At which biaxial strain in the (110) plane does the density of LaCo2SiGe (I4mm) reach 7.140 g/cm³, within 0.010 g/cm³? We answer this with calculations using MACE-MPA-0 in MACE. Only the following settings can be used in a run: -2.25, -1.5, -0.75 and 0 %.

The first run, at −0.75 %, gives 7.208 g/cm³. At this point the result is too high. It is known that stretching a crystal usually lowers its density. Applying this, the next setting is 0 %, and the run gives 7.137 g/cm³. No further runs are needed, because this value is within the tolerance. In total, the search took two runs. An interpolation between the runs places exactly 7.140 g/cm³ at about −0.032 %.